The task is to find, among 11 films that contain magnesium, one with a surface energy of 2.2 J/m², give or take 0.1 J/m². Each candidate is calculated in turn with PET-OMAD-S in UPET. For each candidate, the mean nearest-neighbour distance comes from earlier calculations. They are listed below.

| candidate | crystal structure | film | mean nearest-neighbour distance (Å) |
|---|---|---|---|
| Mg2Si(110) | antifluorite | 6.7 Å | 2.7048 |
| MgTiO3(0001) | R-3 | 18.5 Å | 1.8921 |
| MgTe(10-10) | wurtzite | 16.0 Å | 2.7497 |
| Mg2Zn3S5(11-20) | R3m | 5.8 Å | 2.3024 |
| MgSiN2(110) | I-42d | 9.8 Å | 1.8019 |
| MgZn2SeS2(11-20) | P3m1 | 5.9 Å | 2.3191 |
| MgZn3O4(11-20) | P3m1 | 8.1 Å | 1.9189 |
| MgS(11-20) | wurtzite | 6.0 Å | 2.3881 |
| SrMg2As2(10-11) | P-3m1 | 16.9 Å | 2.7461 |
| MgHfN2(110) | I-42d | 3.4 Å | 1.9518 |
| Mg3Au(0001) | P6_3/mmc | 12.9 Å | 2.7360 |

In earlier results for films that contain magnesium, those with a larger mean nearest-neighbour distance mostly had a lower surface energy. This rule shapes which candidate comes next.

Starting with MgHfN2(110), we get 1.7 J/m². The result falls short. We turn to a crystal with a smaller mean nearest-neighbour distance: MgSiN2(110), at 1.8019 Å. Its result is 2.2 J/m². The result falls within the tolerance. This is the crystal the search set out to find.